At what biaxial strain in the (0001) plane does the mean nearest-neighbour distance of Al4Ni2AgRu (R-3m) reach 2.504 Å, to within 0.001 Å? We answer this with calculations using PBE in VASP 6.6.1. Calculations can only be run at the following settings: 0, +1.2, +2.4 and +3.6 %.

Starting at 0 %, we obtain 2.528 Å. At the extreme setting the value is too high. With no setting further out to try, the search has to continue on the opposite side, and +2.4 % is the next candidate. Its result is 2.511 Å. A linear estimate from the last two runs puts the target at about +3.4 %. The nearest setting we can use is +3.6 %, giving 2.504 Å. That is within the tolerance, so the search finishes after three runs.